# Dependence of the minimum direct gap of Si2N2O (Cmc2_1) on thickness of a film with (110) faces

The thickness of a film with (110) faces at which the minimum direct gap of Si2N2O (Cmc2_1) reaches 4.47 eV, within 0.02 eV, is sought by calculations with r2SCAN in GPAW. Runs are possible only at the following settings: 4.7, 9.4, 14.2 and 18.9 Å.

The first run, at 4.7 Å, gives 4.19 eV. 9.4 Å was chosen next and gave 4.48 eV. It was selected because the first run, made at an extreme setting, gave a value that was too low, which leaves only the settings on one side. The target of 4.47 eV is thereby met within the tolerance. No further runs are needed.